Using PBEsol in GPAW, we calculate the lattice parameter c of GeO2 (rutile) at several settings of the share of Ge replaced by In, looking for the one that gives 2.941 Å within 0.006 Å. Runs are available at 0, 6.25, 12.5 and 25 % and at no other settings.

Starting at 25 %, the calculation returns 3.004 Å. The value from the first run, made at the end of the range, is too high. The remaining settings all lie on one side, so 6.25 % comes next. It yields 2.919 Å. The straight line through our last two points crosses the target near 11.1 %. Running at 12.5 %, the closest setting, gives 2.940 Å. This lies within the tolerance, so we are done.